Finding the biaxial strain in the (0001) plane that gives HgPbTeSe (P6_3mc) its target volume per atom

At which biaxial strain in the (0001) plane does the volume per atom of HgPbTeSe (P6_3mc) hit 35.9 Å³, within 0.1 Å³? We find out by running PBE+D3(BJ) calculations in VASP 6.6.1. We can run the calculations at 0, +0.8, +1.6 and +2.4 % and at no other settings.

We start at 0 % and get 35.2 Å³. So far the result is too low. We know that stretching a crystal usually gives it more volume, so that points to +0.8 % as the next setting. It gives 35.6 Å³.

A linear estimate from the last two points puts the target near +1.40 %, so we run the closest setting, +1.6 %, and get 35.9 Å³. Good enough: it is inside the tolerance band around 35.9 Å³, so no further runs are needed.